For SrHfO3 (I4/mcm), the question is at which biaxial strain in the (001) plane the minimum direct gap reaches 3.97 eV, within 0.02 eV. Calculations with PBE in VASP 6.6.1 answer it one run at a time. Only the following settings can be computed: 0, +1.5, +3 and +4.5 %.

At 0 %, the starting point, the result is 4.12 eV.

The first run already used a setting at one end of the available range, and its result came out too high. That leaves only settings on one side to try, so the next run uses +3 %. It gives 3.97 eV. That result lies within the tolerance, and the search ends here, after two runs.